Adjusting biaxial strain in the (010) plane to reach a target in-plane stress in LuYTa2O8 (P2)

This search looks for the biaxial strain in the (010) plane that brings the in-plane stress of LuYTa2O8 (P2) to 8.1 GPa within 0.9 GPa. All runs use r2SCAN in VASP. We can run the calculations at -2.4, -1.2, +1.2 and +2.4 %, and at no other settings.

At -2.4 %, the first result is -9.6 GPa. At present the value is too low. Physics tells us that more stretching needs more tensile stress, so -1.2 % comes next. Its result is -4.6 GPa.

Using a straight line through the two latest results gives about +1.8 %, and the run at +2.4 %, the nearest setting, gives 7.8 GPa. Here the result falls within the tolerance around the target 8.1 GPa, and the search ends.